We search among 15 crystals that contain scandium for one with a Debye temperature of 623 K within 10 K, computing one candidate after the other with MACE-MPA-0 in MACE. The table below lists the volume per atom for each candidate, taken from earlier calculations.

| candidate | structure | volume per atom (Å³) |
|---|---|---|
| Sc3AlGaN5 | Cm | 10.559 |
| Sc2GeO5 | C2/c | 13.034 |
| ScNi4Pt | Cmmm | 13.852 |
| Sc2PdPtSb2 | P-4m2 | 21.567 |
| LaSc2S4Br | P4/mmm | 30.114 |
| Sc2AlGa3P5N | P31m | 20.633 |
| ScGaInSb3 | I4mm | 27.503 |
| ScZr2Ru3P3 | Amm2 | 15.301 |
| ScInB2O6 | R32 | 10.595 |
| YScIn2O6 | R3 | 13.363 |
| ScTaO4 | I4_1md | 12.213 |
| YSc2Cu3O6 | C2/m | 14.002 |
| ScNi3 | Cu3Au type | 12.788 |
| ScAlGa2O6 | P-6m2 | 10.912 |
| ScInSiSnO7 | P1 | 13.478 |

Earlier results for crystals that contain scandium show that those with a larger volume per atom mostly have a lower Debye temperature. We use this to guide the choice.

First we compute Sc2GeO5 and find a Debye temperature of 563 K.

That is too low, so we take a crystal with a smaller volume per atom: Sc3AlGaN5, with 10.559 Å³. It gives 739 K.

Fitting a straight line to the last two results places the target at a volume per atom of about 12.190 Å³. ScTaO4, at 12.213 Å³, is the closest of those left, and its result is 526 K.

A linear estimate from the last two results suggests a volume per atom of roughly 11.460 Å³. The closest remaining candidate is ScAlGa2O6 (10.912 Å³), which yields 526 K.

We need a smaller volume per atom and take ScInB2O6, with 10.595 Å³. It returns 616 K.

That matches the target 623 K within the tolerance, and the search stops at this crystal after five runs.